Among 12 crystals that contain silver, I am looking for one with an elastic constant C33 of 144 GPa, within 20 GPa. I calculate the elastic constant C33 one candidate at a time with PBEsol in VASP. For each candidate, the volume per atom from earlier calculations is listed below.

```
candidate   structure  volume per atom (Å³)
Y2CuAgO4        P-6m2                15.602
YAgO2        P6_3/mmc                16.135
AgH          wurtzite                10.848
LiAg3H4F8        R-3m                12.362
AlAgO2       P6_3/mmc                10.952
GaAgHg2Te4        I-4                32.134
CaAgAs       P6_3/mmc                21.688
Mg2Ag          I4/mmm                19.105
BaAgBi       P6_3/mmc                31.923
Al2CuAgO4       P-6m2                10.443
NiCu2Ag          P4mm                12.416
Y2CoAgBi2         R3m                23.544
```

For crystals that contain silver, the elastic constant C33 is mostly lower where the volume per atom is larger, according to earlier results. This guided my choice.

Starting with YAgO2, I get 268 GPa for the elastic constant C33. The value is above the target. I therefore chose Y2CoAgBi2, with its larger volume per atom of 23.544 Å³, and got 129 GPa. This crystal is the one that matches the target of 144 GPa, so the search is complete.